This search targets a density of 5.746 g/cm³ (within 0.010 g/cm³) for CdSe (wurtzite), varying the share of Se replaced by Te. All runs use PBEsol in VASP 6.6.1. Runs can be performed at 0, 25, 50, 75 and 100 %, but not at any intermediate setting.

Our first run is at 100 % and gives 5.820 g/cm³. A value that is too high at an end setting leaves only one direction open. Moving that way, we try 50 % next and find 5.750 g/cm³. The result falls within the tolerance, and no further runs are needed.